# Adjusting the mean nearest-neighbour distance of SnSeS (single layer) by strain along the line at right angles to a shortest lattice vector under uniaxial stress

The aim is to find the strain along the line at right angles to a shortest lattice vector under uniaxial stress at which the mean nearest-neighbour distance of SnSeS (single layer) reaches 2.6467 Å, within 0.0005 Å. This is determined by calculations with PET-OMat-S in UPET 0.3.1. The set of admissible settings is restricted to 0, +0.75, +1.5 and +2.25 %.

A first calculation is carried out at +1.5 %. It gives 2.6503 Å. The present value is too high. As stretching a crystal usually moves its atoms apart, the appropriate next setting is 0 %. The calculation at this setting gives 2.6423 Å.

A linear estimate based on the last two results places the target near +0.82 %. The run is made at the closest available setting, +0.75 %, and yields 2.6465 Å. As this lies within the tolerance, the search terminates here.